Task: find which of 10 crystals that contain phosphorus has a bulk modulus of 72.28 GPa, within 4.00 GPa. The bulk modulus is calculated for one candidate at a time, with PET-MAD-S 1.6 in UPET. The table lists the mean nearest-neighbour distance for each candidate, from earlier calculations.

```
candidate   structure  mean nearest-neighbour distance (Å)
Al2PN            P3m1                               2.0216
Mg3P2           P-3m1                               2.5837
In3BAs2P2          Cm                               2.3142
Al3PN2           P3m1                               1.9636
Ca3PCl3         Pm-3m                               2.8431
Zn3AsP           Cmme                               2.4632
Ga6Sb3AsP2         Pm                               2.4720
Al2Ga2P3N          Cm                               2.1157
Ta3NbAs2P2         Cm                               2.5527
AlInBiP           R3m                               2.5964
```

For crystals that contain phosphorus, earlier results show a trend: those with a larger mean nearest-neighbour distance mostly have a lower bulk modulus. The search uses this.

Run 1 is AlInBiP. The bulk modulus comes out at 51.47 GPa. Too low, so we look for a smaller mean nearest-neighbour distance. Zn3AsP has 2.4632 Å. It gives 73.04 GPa. This crystal fits the target 72.28 GPa. The search ends here, after two runs.